Goal: a lattice parameter c of 6.451 Å for Ti2I3Cl3 (Pm), within 0.030 Å, by choice of share of I replaced by Br. The runs are done with PBE+D3(BJ) in VASP. Only the settings 0, 33.3, 66.7 and 100 % are available for runs.

Starting at 0 % gives 6.986 Å. The first result, taken at an end of the range, was too high. This leaves only one direction open. Running with 66.7 % gives 6.750 Å.

The step helped but was too small. At 100 % the result is 6.431 Å. The result lies within the tolerance, and the target of 6.451 Å is met after three runs. Between the runs, the value of 6.451 Å itself is reached at roughly 97.9 %.